# Identifying one of the crystals of space group C2 with a specified effective hole mass

Among 11 crystals of space group C2, a crystal with an effective hole mass of 1.108 mₑ is sought, within a tolerance of 0.100 mₑ. Each candidate is calculated in turn, with r2SCAN in VASP. Structural relaxation was carried out separately, with PBEsol, before the present calculations. The band gap of each candidate is known from earlier calculations and is listed below.

\begin{tabular}{lr}
\hline
candidate & band gap (eV) \\
\hline
LiAl4Ag3O8 & 1.7 \\
PtSn3Se2S6 & 1.1 \\
LiV2BiO7 & 2.6 \\
LiZnPTe2Se2 & 1.1 \\
ScInSi2O7 & 4.3 \\
BaTi2O5 & 2.5 \\
Cd2Si2Sb3P & 0.8 \\
YInSi2O7 & 4.3 \\
WSnS5 & 0.4 \\
SiSnSe4 & 1.3 \\
ScInCu2W4O16 & 0.9 \\
\hline
\end{tabular}

Previous results for crystals of space group C2 point to a common tendency, namely that a larger band gap mostly accompanies a larger effective hole mass. This informs the choice.

1. The search began with YInSi2O7. Its effective hole mass came out as 2.436 mₑ.
2. As the value is too high, the search moved to a smaller band gap, choosing BaTi2O5 (2.5 eV). The calculation gave 2.843 mₑ.
3. For BaTi2O5, the result moved in the wrong direction. This shows that the band gap is not all that matters. The search continues with the remaining candidates. As the value is too high, the search moved to a smaller band gap, choosing Cd2Si2Sb3P (0.8 eV). The calculation gave 0.136 mₑ.
4. Drawing a straight line through the previous two results pointed to a band gap of about 1.4 eV. Among those left, SiSnSe4 (1.3 eV) was closest. Its result was 1.041 mₑ.

The result matches the target of 1.108 mₑ, so this is the crystal that was looked for. The search took four runs.